### Al2O3 (C2/m): setting the minimum direct gap by strain along [010] under uniaxial stress

For Al2O3 (C2/m), runs with LDA in Quantum ESPRESSO 7.5 search for the strain along [010] under uniaxial stress that brings the minimum direct gap to 5.11 eV, within 0.01 eV. At settings other than -1.6, -0.8, 0, +0.8 and +1.6 %, no runs can be done.

Starting at 0 % yields 5.06 eV. Since the value is too low and a single run cannot tell the direction, -1.6 % is tried next, giving 5.16 eV. A straight line through the last two runs reaches the target at about -0.80 %. The nearest available setting, -0.8 %, gives 5.11 eV. The target of 5.11 eV is met within the tolerance, and the search is complete after three runs.